# Finding a suitable Debye temperature among crystals that contain iron

Which of 9 crystals that contain iron has a Debye temperature of 441.0 K, to within 7.0 K? We calculate the Debye temperature for one candidate at a time, using MACE-MPA-0 in MACE 0.3.16. Here is the mean nearest-neighbour distance of each candidate, as found in earlier calculations.

```
candidate   structure  mean nearest-neighbour distance (Å)
FeCo2Ni4Pt       P4mm                               2.5134
Cr3FeS8           R-3                               2.2964
La3Al2FeO9     P4/mmm                               2.0692
FeNiW4B4         C2/m                               2.1000
Mg2FeB6          C2/m                               1.9320
V2Ga2Fe3Co        R3m                               2.4808
FeN         rock salt                               2.0436
FeCoNi           I4mm                               2.4899
Fe3CoNi8         C2/m                               2.4973
```

In earlier results for crystals that contain iron, the mean nearest-neighbour distance and the Debye temperature mostly move in opposite directions, with a larger mean nearest-neighbour distance going with a lower Debye temperature. This tells us which candidate to pick.

First, V2Ga2Fe3Co: the calculation gives 491.0 K. We are above the target, so we go to FeCo2Ni4Pt, whose mean nearest-neighbour distance is larger at 2.5134 Å. This gives 438.5 K. This is close enough, so this crystal is our answer after two runs.